## Tuning the minimum direct gap of Mg2ZnO3 (P-3m1) by varying the biaxial strain in the (11-20) plane

For Mg2ZnO3 (P-3m1), a minimum direct gap of 3.188 eV is wanted, with a tolerance of 0.008 eV. The biaxial strain in the (11-20) plane is changed from run to run, and the minimum direct gap is calculated each time with WC in FLEUR. The crystal structures used here had been relaxed beforehand with a different method, PBEsol. For this question, the settings at which runs can be carried out are -1, -0.5, 0, +0.5 and +1 %, and no others.

The search is started at 0 %, where 3.167 eV is obtained. Since the value is too low and the right direction is not yet known, a second run is made at +0.5 %. This gives 3.091 eV. The value has moved away from the target. The setting is therefore changed in the other direction, to -0.5 %, where 3.208 eV is obtained. The target of 3.188 eV lies between the results for the neighbouring settings -0.5 % and 0 %, but neither result is within the tolerance. No setting meets the target. The closest is -0.5 %, with 3.208 eV. A straight line between the two results reaches the target at about -0.26 %.